In this exercise, the pressure is varied until the lattice parameter a of W2MoS9 (Cmmm) equals 9.049 Å within 0.009 Å. The values are calculated with PBE using VASP 6.6.1. The search is restricted to the settings at which runs can be performed, namely 0, 1.5, 3 and 4.5 GPa.

A first calculation at 0 GPa gives a value of 9.115 Å.

Because pressure usually shortens the lattice parameters, a result that is too high tells us on which side of the current setting to look. The next run uses 1.5 GPa and yields 9.047 Å.

The target of 9.049 Å is reached at 1.5 GPa, where the value is 9.047 Å. The search took two runs in total.

An interpolation between the runs places the exact value 9.049 Å at roughly 1.46 GPa.